### Picking a candidate from crystals with the wurtzite structure by minimum direct gap

We are looking among 9 crystals with the wurtzite structure for one with a minimum direct gap of 0.5 eV, give or take 0.1 eV. Candidates are calculated one by one with LDA in PySCF. Structural relaxation was done separately and earlier, with r2SCAN.

Here is the known mean atomic mass for every candidate.

| candidate | mean atomic mass (u) |
|---|---|
| AlSb | 74.4 |
| LiF | 13.0 |
| SiC | 20.0 |
| BP | 20.9 |
| ZnTe | 96.5 |
| CdTe | 120.0 |
| AlN | 20.5 |
| ZnS | 48.7 |
| GaN | 41.9 |

The choice is guided by earlier results for crystals with the wurtzite structure, where a higher mean atomic mass usually came with a smaller minimum direct gap. Our first run is on AlSb, which gives 1.0 eV. That is too high, so we move to a crystal with a higher mean atomic mass: ZnTe, at 96.5 u. It gives 1.0 eV. The result is above target, so a higher mean atomic mass is called for. CdTe has 120.0 u and comes out at 0.5 eV. This crystal fits the requirement, which wraps up the search after three runs.